A target minimum direct gap among films with (110) faces that contain oxygen

The goal is to find, among 14 films with (110) faces that contain oxygen, one with a minimum direct gap of 1.165 eV to within 0.100 eV. We compute the minimum direct gap candidate by candidate, using r2SCAN in VASP. So we start from what earlier calculations give for the mean nearest-neighbour distance of each candidate:

| candidate | crystal structure | film | mean nearest-neighbour distance (Å) |
|---|---|---|---|
| MgO(110) | rock salt | 14.9 Å | 2.055 |
| BiVO4(110) | I4_1/amd | 7.7 Å | 1.818 |
| ScAsO4(110) | I4_1/amd | 7.1 Å | 1.771 |
| Ta2O5(110) | C2/c | 9.1 Å | 1.888 |
| Li2SiO3(110) | Cmc2_1 | 4.7 Å | 1.684 |
| ThSiO4(110) | I4_1/amd | 5.0 Å | 1.755 |
| Ag4WO4(110) | I4/mmm | 9.9 Å | 2.086 |
| NaNO2(110) | Imm2 | 9.1 Å | 1.545 |
| CdO(110) | zinc blende | 5.4 Å | 2.122 |
| HfSiO4(110) | I4_1/amd | 7.0 Å | 1.715 |
| TiO2(110) | rutile | 13.0 Å | 1.872 |
| ZrHfO4(110) | I4_1/a | 5.4 Å | 2.057 |
| HfO2(110) | I4_1/amd | 4.2 Å | 1.950 |
| YAsO4(110) | I4_1/amd | 5.0 Å | 1.794 |

Going by earlier results for films with (110) faces that contain oxygen, those whose mean nearest-neighbour distance is larger mostly have a minimum direct gap that is smaller. That steers the next pick. The search opens with CdO(110), with a minimum direct gap of 1.024 eV. This undershoots. The search turns to Ag4WO4(110), whose mean nearest-neighbour distance is smaller at 2.086 Å. The result is 1.143 eV. Here we have it: this crystal is the one we wanted.